The question addressed is at which pressure the lattice parameter a of TlAuPd2 (P4_2/mmc) comes to 6.630 Å, within 0.005 Å. It is answered with PBEsol calculations in SIESTA 5.4.2. No settings other than 0, 2, 4 and 6 GPa can be used for runs.

The search is started at 0 GPa, where 6.665 Å is obtained. Because pressure usually shortens the lattice parameters, and the value so far is too high, the search was moved to 2 GPa. A value of 6.628 Å was found. The tolerance is met, and the search is concluded after two runs. An interpolation between the runs gives about 1.89 GPa for exactly 6.630 Å.